For LuYO3 (P3m1), the task is to find the biaxial strain in the (0001) plane at which the volume per atom equals 13.420 Å³ to within 0.030 Å³. The runs below are CHGNet 0.3.0 calculations done in the chgnet package. Calculations are available at -3, -1.5, 0, +1.5 and +3 % and at no other settings.

At 0 %, the first run gives a value of 13.288 Å³. To correct a value that is too low, we use the fact that stretching a crystal usually gives it more volume. This leads to +3 %, and the run gives 13.526 Å³. Following a straight line through the last two points, the target should lie near +1.7 %. So the next run is at +1.5 %, the closest setting, and gives 13.418 Å³. This meets the tolerance, and the search finishes.

The table below lists all the runs described above, in the order in which they were carried out.

```
strain (%),volume per atom (Å³)
0,13.288
3,13.526
1.5,13.418
```